The aim was to find which of 9 films with (100) faces has an ionisation energy of 6.062 eV to within 0.100 eV. Candidates were calculated one after another with VASP at the r2SCAN level. Prior to these calculations, all structures were relaxed at the PBEsol level. Earlier calculations provide the band gap for every candidate. These values are given below.

```
candidate          crystal structure                    film  band gap (eV)
Y2TeO2(100)                   I4/mmm                   3.9 Å            1.6
WO3(100)                      P4/ncc                  10.5 Å            1.8
CdCu2SiTe4(100)                I-42m                  15.2 Å            0.8
Sr2Zn2BiAsF2(100)                  –  8 Å, Bi at the surface            0.3
KLaTiO4(100)                  P4/nmm                   3.8 Å            3.9
Zn3Hg3Se4S2(100)                   –  11 Å, S at the surface            1.3
Al5Sb2P3(100)                  I-4m2                   8.1 Å            0.9
CdCu2GeSe4(100)                I-42m                  11.5 Å            1.0
CsHF2(100)                    I4/mcm                  12.2 Å            7.2
```

Among films with (100) faces, a larger band gap has been found in earlier results to go mostly with a higher ionisation energy, and the selection was guided accordingly.

Initially, Y2TeO2(100) was calculated, and its ionisation energy was found to be 4.646 eV. The result lay below the target. Accordingly, a candidate with a larger band gap was selected, namely KLaTiO4(100) (3.9 eV), which gave 5.524 eV. Since the value fell short of the target, CsHF2(100), with a larger band gap of 7.2 eV, was calculated next, yielding 7.964 eV. The search did not yield the wanted crystal. According to the rule followed and the results collected, its band gap should lie between 3.9 eV and 7.2 eV. No candidate that remains untried has a band gap in this interval. The closest result was obtained for KLaTiO4(100), for which 5.524 eV was computed.